Determination of the biaxial strain in the (010) plane at which Zn3CdTe2S2 (Cmm2) attains a prescribed in-plane stress

This problem asks for the biaxial strain in the (010) plane that brings the in-plane stress of Zn3CdTe2S2 (Cmm2) to 2.092 GPa, within 0.200 GPa. Each run is a PBEsol calculation in VASP 6.6.1. Runs are possible at -2, -1, +1 and +2 %, and at no intermediate or other setting.

The initial calculation at +1 % yields 0.987 GPa.

The current value is too low. It is known that more stretching needs more tensile stress, so the search continues with +2 %, which yields 1.957 GPa. The target is thus met within the tolerance, and the search concludes after two runs.